A search of crystals that contain selenium for a specified density

Using MS2 in GPAW, the density is calculated for one candidate after another, in order to find which of 15 crystals that contain selenium reaches 8.09 g/cm³ within 0.20 g/cm³.

The mean atomic mass is known for every candidate and is given in the following table.

| candidate | mean atomic mass (u) |
|---|---|
| MgZnSe2 (P3m1) | 61.9 |
| LaCeTa2Se2 (P4mm) | 133.1 |
| Pb3TeSeS (P3m1) | 143.4 |
| CaSnSe2 (P4/mmm) | 79.2 |
| VCu3Se4 (P-43m) | 69.7 |
| Rb2Se (antifluorite) | 83.3 |
| Hg4TeSeS2 (Cm) | 134.1 |
| CdSe (wurtzite) | 95.7 |
| Cd3Te2Se (P3m1) | 111.9 |
| AlGaAg2Se4 (I-4) | 78.5 |
| Na2Se (antifluorite) | 41.7 |
| NaLaSe2 (R-3m) | 80.0 |
| Zn3Te2Se (P3m1) | 88.4 |
| Hg3Te2Se (P3m1) | 156.0 |
| InCuSeS (Pmm2) | 72.3 |

The choice is guided by earlier results for crystals that contain selenium: where the mean atomic mass is higher, the density is mostly higher as well. The search begins with CdSe. Its density is calculated to be 5.57 g/cm³. Since the value is too low, a candidate with a higher mean atomic mass is chosen, namely Pb3TeSeS (143.4 u). The calculation gives 8.14 g/cm³. This crystal is therefore the one sought, and the search ends.